**Determination of the biaxial strain in the (001) plane at which BaTiO3 (cubic perovskite) attains a specified density**

The density of BaTiO3 (cubic perovskite) is to be brought to 6.135 g/cm³, within 0.009 g/cm³, by adjusting the biaxial strain in the (001) plane. Each run is an r2SCAN calculation in the unnamed code. Calculations are available at the following settings only: -0.8, 0, +0.8 and +1.6 %.

A first run at 0 % gives 6.077 g/cm³.

Given that stretching a crystal usually lowers its density, a value that is too low points towards −0.8 %. The run at that setting gives 6.140 g/cm³. That result lies within the tolerance, and the search is complete.